The task is to find a crystal with a longitudinal speed of sound of 4.127 km/s, within 0.200 km/s, among 11 crystals of space group Pmm2 that contain hafnium. Each candidate is calculated separately with PBEsol in VASP 6.6.1.

The table below lists the mean atomic masses of the candidates, which are already known.

```
candidate  mean atomic mass (u)
BaHf2PbO6                  79.8
HfTi2VN4                   47.6
ZrHfTi2N4                  52.7
ZrHfTeO3                   74.2
BaHf2SnO6                  70.9
LuZrHf2                   155.8
ZrHfSeO3                   66.1
HfTi2MoN4                  53.3
Hf3Zn                     150.2
HfTi2TaN4                  63.9
YZrHf2                    134.3
```

Among crystals of space group Pmm2 that contain hafnium, a higher mean atomic mass has in earlier results mostly gone together with a lower longitudinal speed of sound. The search draws on this tendency.

A first calculation for HfTi2MoN4 gives a longitudinal speed of sound of 7.685 km/s. Since the value is too high, the next candidate should have a higher mean atomic mass. For YZrHf2 (134.3 u), the result is 4.021 km/s. This value is close enough to the target of 4.127 km/s. The search among the crystals ends here.